Question: at which share of Ta replaced by V does the volume per atom of Ta2O5 (C2/c) reach 12.47 Å³, within 0.08 Å³? Calculations with BEEF-vdW in VASP answer it. Runs are possible only at the following settings: 0, 25, 50, 75 and 100 %.

The search starts at 100 %, which gives 10.80 Å³. An extreme setting was tried first, and its value is too low. The search therefore moves to the remaining side, starting with 50 %, which yields 11.64 Å³. A straight line through the last two runs reaches the target at about 1 %. The nearest available setting is 0 %, which gives 12.44 Å³. That is within the tolerance. The search stops here, after three runs.